The density of BaSrHfTiO6 (Pmmm) is to be brought to 6.73 g/cm³, within 0.01 g/cm³, by adjusting the strain along [001] under uniaxial stress. Each setting is calculated with PBE using VASP. Calculations are available only at the following settings: -1.5, -0.75, 0, +0.75 and +1.5 %.

The first run, at 0 %, gives 6.69 g/cm³. The next run uses −0.75 % and gives 6.71 g/cm³. This choice follows from the value so far being too low, since stretching a crystal usually lowers its density. The last two runs, joined by a straight line, point to about −1.50 %. The nearest setting that can be used is −1.5 %, giving 6.74 g/cm³. This value is acceptable, being within the tolerance, and the search concludes with three runs in all.